### Finding a crystal with a wanted formation energy among crystals that contain hafnium

The question here is which of 15 crystals that contain hafnium has a formation energy of −3.088 eV/atom, within 0.100 eV/atom. The formation energy is calculated one candidate at a time with LDA in VASP.

The mean nearest-neighbour distance of each candidate is already known from earlier calculations and is listed in the table below.

```
candidate   structure  mean nearest-neighbour distance (Å)
Zr3HfO8          C222                                2.046
SrCaZrHfO6      F-43m                                2.196
HfSiGeSnO8        P-1                                1.852
Mg3Hf3Tl2        Amm2                                2.948
MgHfP2           R-3m                                2.603
HfSe        NiAs type                                2.681
HfO2           P2_1/c                                2.054
ZrHf2GeO8        Pmm2                                1.995
ZrHfTa2Si4       Pmm2                                2.700
HfSnO4           Cmmm                                2.058
Sr2ZrHfO6      P4/mmm                                2.206
HfVCN             R3m                                2.122
Hf2SiSnO8       I-4m2                                1.828
HfTaNb2N4        P2/m                                2.179
Hf3VO8           Pmm2                                1.982
```

Earlier results for crystals that contain hafnium show that those with a larger mean nearest-neighbour distance mostly also have a higher formation energy. This was used to guide the choice of candidates.

1. The first candidate is HfVCN, and its formation energy comes out as −1.254 eV/atom.
2. The value is too high. The next choice is therefore Hf2SiSnO8, which has a smaller mean nearest-neighbour distance of 1.828 Å, and its result is −3.157 eV/atom.

With this value inside the tolerance, this crystal is the one that was looked for.